Search over biaxial strain in its plane for a target band gap of Bi5SbTe8Se (single layer)

Wanted is the biaxial strain in its plane at which the band gap of Bi5SbTe8Se (single layer) comes to 0.936 eV, give or take 0.020 eV. The answer comes from calculations with revPBE+D3(BJ) in PySCF 2.15.1. The structures were relaxed with r2SCAN before these calculations. Runs are possible only at -2, -1, 0, +1 and +2 %.

The search starts at 0 %. The result is 0.752 eV. The result is too low, and one run cannot show the direction. So the next run is at -2 %, which gives 0.941 eV.

With 0.941 eV at -2 %, the target of 0.936 eV is met. Interpolation between the runs puts exactly 0.936 eV at about -1.95 %.